For Sr2CaF6 (Immm), the aim was to find the pressure at which the minimum direct gap reaches 9.89 eV, to within 0.04 eV. The calculations were made with HSE06 in VASP 6.6.1. The structures were not relaxed in these calculations but had been relaxed with PBEsol before. As it stands, we can compute results at 0, 5, 10 and 15 GPa and at no other settings.

I began at 5 GPa, which gave 9.60 eV. Since the value was too low and the direction was not yet known, I made a second run at 10 GPa, obtaining 9.89 eV. With this result the target is met within the tolerance, after two runs.